Which of 11 films with (11-20) faces has an ionisation energy of 5.0 eV, within 0.1 eV? We calculate the ionisation energy one candidate at a time with PBEsol in the unnamed plane-wave code. From earlier calculations we already know the band gap of every candidate. The table collects these values.

| candidate | crystal structure | film | band gap (eV) |
|---|---|---|---|
| RbBrO3(11-20) | R3m | 9.2 Å | 4.168 |
| Cd5TeSeS3(11-20) | R3m | 6.4 Å | 1.567 |
| CsCd4As3(11-20) | R-3m | 4.5 Å | 1.099 |
| NaAlO2(11-20) | R-3m | 4.3 Å | 2.309 |
| Mg2Zn2SeS3(11-20) | P3m1 | 9.9 Å | 2.435 |
| Al3In2Sb5(11-20) | R3m | 4.5 Å | 1.266 |
| Al3GaP2N2(11-20) | P3m1 | 7.0 Å | 1.411 |
| GeSnSeS(11-20) | R3m | 8.0 Å | 0.759 |
| ZnCdSeS(11-20) | R3m | 10.0 Å | 1.565 |
| GaAs(11-20) | wurtzite | 8.0 Å | 1.373 |
| KHgAs(11-20) | P6_3/mmc | 9.0 Å | 0.794 |

Earlier results on films with (11-20) faces guide the search. In that group, crystals whose band gap is larger mostly have a higher ionisation energy.

First we compute Mg2Zn2SeS3(11-20) and find an ionisation energy of 5.9 eV.

Since the value is too high, we choose Al3GaP2N2(11-20), with a smaller band gap of 1.411 eV, and obtain 5.4 eV.

The result exceeds the target. Next comes CsCd4As3(11-20), whose band gap is smaller at 1.099 eV, and it yields 3.9 eV.

Fitting a straight line to the last two results places the target at a band gap of about 1.328 eV. GaAs(11-20), at 1.373 eV, is the closest of those left, and its result is 5.2 eV.

A straight line through the last two results places the target at a band gap of about 1.331 eV. Among the remaining candidates, Al3In2Sb5(11-20) comes nearest, with 1.266 eV, and gives 5.0 eV.

That matches the target 5.0 eV within the tolerance, and the search stops at this crystal after five runs.